Picking a crystal by formation energy among crystals that contain silver

The goal is to find, among 9 crystals that contain silver, a crystal whose formation energy is -1.19 eV/atom to within 0.01 eV/atom. The formation energy was computed with PBEsol in GPAW, candidate by candidate.

For each candidate, the volume per atom is already available from earlier calculations:

<table>
<tr><th>candidate</th><th>structure</th><th>volume per atom (Å³)</th></tr>
<tr><td>AgAu2Bi</td><td>P-6m2</td><td>22.5</td></tr>
<tr><td>Zn2CdAg</td><td>Heusler</td><td>16.0</td></tr>
<tr><td>CuAgSnSe3</td><td>Cm</td><td>24.8</td></tr>
<tr><td>CoAg</td><td>P4/nmm</td><td>13.7</td></tr>
<tr><td>CsRbAgBiBr6</td><td>P4mm</td><td>35.9</td></tr>
<tr><td>InAg2</td><td>R-3m</td><td>18.7</td></tr>
<tr><td>InAg4Au2Sn</td><td>P3m1</td><td>18.5</td></tr>
<tr><td>Al4CuAg</td><td>Cmmm</td><td>17.4</td></tr>
<tr><td>AgRh3</td><td>P4/mmm</td><td>14.4</td></tr>
</table>

Earlier results for crystals that contain silver show that a larger volume per atom mostly goes with a lower formation energy, so that's a useful guide for picking the next candidate.

1. First up: CoAg, with a formation energy of 0.23 eV/atom.
2. Too high. Moving to a larger volume per atom, the next candidate is CsRbAgBiBr6 (35.9 Å³), which gives -1.19 eV/atom.

This crystal fits -1.19 eV/atom, which means the search is over after two runs.